**Search for a specified maximum zone-centre phonon frequency without LO shift among crystals of space group P4_2/mnm**

This memo describes a search among 10 crystals of space group P4_2/mnm for one with a maximum zone-centre phonon frequency without LO shift of 615.1 cm⁻¹, within 20.0 cm⁻¹. Candidates are calculated one by one with r2SCAN in the unnamed code.

The table below lists the known mean atomic mass for each candidate.

| candidate | mean atomic mass (u) |
|---|---|
| Ga3Ru | 77.6 |
| Ga3Fe | 66.3 |
| ZnSe | 72.2 |
| TiO2 | 26.6 |
| CdSe | 95.7 |
| GaN | 41.9 |
| VO2 | 27.6 |
| AlP | 29.0 |
| ZnO | 40.7 |
| TiS2 | 37.3 |

The selection relies on a trend seen in earlier results for crystals of space group P4_2/mnm: those with a higher mean atomic mass mostly have a lower maximum zone-centre phonon frequency without LO shift. A first calculation, for CdSe, gives 191.5 cm⁻¹. Since the result falls short of the target, the next candidate should have a lower mean atomic mass. This is GaN (41.9 u), which gives 751.6 cm⁻¹. Since the result exceeds the target, the next candidate should have a higher mean atomic mass. This is Ga3Fe (66.3 u), which gives 345.8 cm⁻¹. The search is closed without a match. Based on the results obtained and the rule used to guide the search, the desired crystal should have a mean atomic mass between 41.9 u and 66.3 u, but none of the remaining candidates falls in that range. The closest result was that of GaN, at 751.6 cm⁻¹.